# Searching crystals that contain hafnium for a target Young's modulus

Search over 11 crystals that contain hafnium for a Young's modulus of 66 GPa, within 10 GPa. One MACE-MPA-0 calculation per candidate, run in MACE 0.3.16.

From earlier calculations, the volume per atom of each candidate is known:

| candidate | volume per atom (Å³) |
|---|---|
| HfZn5Ni (P4/mmm) | 16.024 |
| HfW3Se8 (P1) | 20.350 |
| Hf3Ti3Al2Au (Amm2) | 18.744 |
| Zr3HfN4 (Pm-3m) | 12.090 |
| NaLiSc2Hf4O12 (Pm) | 11.915 |
| SrSc2HfO6 (Pmc2_1) | 12.425 |
| HfNb2CN2 (I4mm) | 11.371 |
| Ca2ZrHfS6 (Pmc2_1) | 21.904 |
| ZrHfSi4 (Amm2) | 16.402 |
| Hf3Ti2C5 (Immm) | 11.732 |
| MgHfN2 (P3m1) | 12.570 |

Among crystals that contain hafnium, a larger volume per atom has mostly gone with a lower Young's modulus in earlier results. The search uses this to pick candidates.

HfNb2CN2 is calculated first and gives 347 GPa. To bring the value down, Ca2ZrHfS6 is chosen for its larger volume per atom (21.904 Å³). Result: 67 GPa. This crystal matches the target within the tolerance, which ends the search after two runs.